Aim: among 13 point defects in crystals that contain oxygen, find one with a change in volume per atom of 5.3 %, within 0.3 %. Candidates are calculated one by one with PBEsol in VASP 6.6.1.

Each candidate's distance to the site's neighbours, taken from earlier calculations:

| candidate | crystal structure | defect | mean distance to neighbours (Å) |
|---|---|---|---|
| AlCuO2 | P6_3/mmc | Se-doped, cell of 32 atoms | 2.3982 |
| La2SO2 | P-3m1 | 16.7% As, +3% biaxial strain in the (0001) plane | 3.1046 |
| Na3ClO | Pm-3m | 25% P | 2.5726 |
| HfTi3O8 | P2/m | 6.25% Cl | 2.3653 |
| InAgO2 | R-3m | 25% Mg | 2.1166 |
| RbTlO | P4/nmm | Cl-doped, cell of 24 atoms | 2.7103 |
| Zr2HfTiO8 | Cmmm | 25% La | 2.3193 |
| MgTa2O6 | P4_2/mnm | Ti-doped, cell of 36 atoms | 1.9661 |
| YScTa2O8 | P2 | Mo-doped, cell of 24 atoms | 1.9848 |
| K3TaNb2O9 | Cm | 11.1% N | 2.0367 |
| SiGe2SnO8 | C2/m | 4.17% Cl | 2.3098 |
| TaAlO4 | Cmmm | Hf-doped, cell of 24 atoms | 2.0520 |
| MgZn4CdO6 | P3m1 | 6.25% Mn | 2.0122 |

Earlier results for point defects in crystals that contain oxygen show that a larger distance to the site's neighbours mostly goes with a larger change in volume per atom, which guides the choice.

Starting with MgZn4CdO6 with 6.25% Mn, the calculated change in volume per atom is 0.3 %.

To go up, the next choice is HfTi3O8 with 6.25% Cl, whose distance to the site's neighbours of 2.3653 Å is larger. It gives 5.3 %.

With this result the search has found its crystal, after two runs.